I looked for the biaxial strain in the (110) plane that brings the volume per atom of Sr2SnO4 (I4/mmm) to 14.644 Å³, within 0.030 Å³, using r2SCAN in VASP and trying one setting after another. Bear in mind that the calculations can be set up at -1.6, -0.8, 0, +0.8 and +1.6 % and at no other settings.

At +0.8 %, the first calculation came out at 15.069 Å³.
Since the value was too high and stretching a crystal usually gives it more volume, the sensible next step was -0.8 %. It gave 14.777 Å³.
The last two runs, joined by a straight line, point to about -1.53 %. I ran the nearest setting available, -1.6 %, which came out at 14.634 Å³.
Since this lies within the tolerance, the search was complete after three runs.